This section determines the biaxial strain in the (0001) plane for which the mean nearest-neighbour distance of MgCd2Te3 (P3m1) is 2.7917 Å within 0.0010 Å. All runs use PET-OMat-S+D3(BJ) in UPET. Runs are available at -1, 0, +1 and +2 % and at no intermediate or further settings.

The first calculation is done at 0 % and gives 2.8003 Å. So far the result is too high. From physics, stretching a crystal usually moves its atoms apart. Accordingly, -1 % was run next, and it gave 2.7918 Å. This is within the tolerance, so the search ends after two runs.